### Selecting a crystal from the crystals that contain aluminium by its heat capacity at 300 K

The aim was to identify, among 9 crystals that contain aluminium, a crystal whose heat capacity at 300 K is 22.96 J/(K·mol of atoms) to within 0.30 J/(K·mol of atoms), with each candidate calculated in turn by PET-OMAD-S in UPET 0.3.1. Table entries below give the mean nearest-neighbour distance of each candidate as known from earlier calculations.

| candidate | mean nearest-neighbour distance (Å) |
|---|---|
| Ga3AlAs4 (R3m) | 2.453 |
| Al2AsP (P3m1) | 2.395 |
| ScAlN2 (R3m) | 1.947 |
| InAlN2 (R3m) | 1.954 |
| TiAl2B6 (R-3m) | 1.939 |
| AlBiO3 (R3c) | 1.973 |
| GaAl3N4 (Pm) | 1.897 |
| InAlN2 (P3m1) | 1.980 |
| HfAl3 (I4/mmm) | 2.769 |

Among crystals that contain aluminium, a larger mean nearest-neighbour distance has mostly gone with a higher heat capacity at 300 K in earlier results, and the choice of candidates is guided by this.

A first calculation for InAlN2 (R3m) gives 17.86 J/(K·mol of atoms).

Being too low, this led us to a candidate with a larger mean nearest-neighbour distance, namely Ga3AlAs4 (2.453 Å), for which the calculation gives 23.14 J/(K·mol of atoms).

Since this lies within the tolerance, this crystal is the one that was looked for, and two runs were needed in all.